Question: at which pressure does the minimum direct gap of CaGeH2O4 (I-42d) reach 5.19 eV, within 0.02 eV? Answered by calculations with r2SCAN in VASP. Given: calculations can be carried out at 0, 3, 6 and 9 GPa and at no intermediate or further setting.

First result, at 0 GPa, is 5.03 eV. Since the first run already sat at an end of the range and came out too low, every remaining candidate lies on one side of it. Next: 3 GPa. Result: 5.15 eV. Since the last step did not go far enough, the next run is further on, at 9 GPa. Result: 5.35 eV. Target bracketed by 3 GPa and 9 GPa. Next: 6 GPa, giving 5.25 eV. Search ended without a match. Adjacent settings 3 GPa and 6 GPa bracket 5.19 eV, yet neither is within the tolerance. The nearer result is that of 3 GPa, 5.15 eV. By linear interpolation, the target would be reached at about 4.2 GPa.

The runs, in order of execution:

```
pressure (GPa)  minimum direct gap (eV)
0                                  5.03
3                                  5.15
9                                  5.35
6                                  5.25
```